For InN (wurtzite), the biaxial strain in the (0001) plane is sought that gives an elastic constant C11 of 216.5 GPa, with a tolerance of 1.0 GPa. All runs use PBEsol in Quantum ESPRESSO 7.5. The protocol allows calculations at -2.4, -1.6, -0.8 and 0 % and at no intermediate or further settings.

First setting: 0 %. Result: 213.0 GPa. Since the result at the extreme setting was already too low, the search continues on the one remaining side with −0.8 %, which gives 218.6 GPa. Settings −0.8 % and 0 % are neighbours, and the target of 216.5 GPa lies between their results. Neither result is acceptable. The closest is that for −0.8 %, namely 218.6 GPa, and linear interpolation between the two suggests the target would be met at about −0.50 %.